## Searching among crystals of space group R-3m that contain phosphorus for a prescribed elastic constant C12

Using PET-OMat-S+D3(BJ) in UPET 0.3.1, we calculate the elastic constant C12 of 8 crystals of space group R-3m that contain phosphorus in sequence until one reaches 41 GPa within 2 GPa. The candidates and their volume per atom, as obtained in earlier calculations, are:

| candidate | volume per atom (Å³) |
|---|---|
| AlP | 20.8 |
| Mg2PI | 22.7 |
| BP | 11.5 |
| BaNb2P2O11 | 15.0 |
| GaP | 20.3 |
| Ba2PI | 39.6 |
| P2Se3 | 20.5 |
| InP | 25.7 |

Guided by earlier results for crystals of space group R-3m that contain phosphorus, in which the elastic constant C12 is mostly lower where the volume per atom is larger, the search proceeds accordingly.

For Mg2PI, the first candidate, the elastic constant C12 comes out as 29 GPa. Since the value lies below the target, we choose BaNb2P2O11, a crystal with a smaller volume per atom (15.0 Å³). It returns 69 GPa. From a straight line through the latest two points, the target corresponds to a volume per atom of about 20.4 Å³. We calculate GaP (20.3 Å³), the closest match, and obtain 42 GPa. No further candidates need to be examined, since this crystal meets the tolerance.